Finding the pressure that gives Au2S (Pn-3m) a desired minimum direct gap

We want to find the pressure at which Au2S (Pn-3m) has a minimum direct gap of 5.28 eV, to within 0.01 eV, using M05-2X calculations in VASP 6.6.1. The geometries used here come from an earlier relaxation with HSE06. Calculations are available only at the following settings: 0, 1, 2 and 4 GPa.

Starting at 0 GPa, the result is 5.33 eV. Starting at the limit of the range, the first run gave too high a value. The remaining settings all lie on one side of it. Of these, 2 GPa comes next. Its run gives 5.23 eV. Drawing a straight line through the two most recent results, the target lies at roughly 1.0 GPa. At the nearest setting, 1 GPa, the result is 5.28 eV. The result lies within the tolerance of the target value, so no further runs are needed.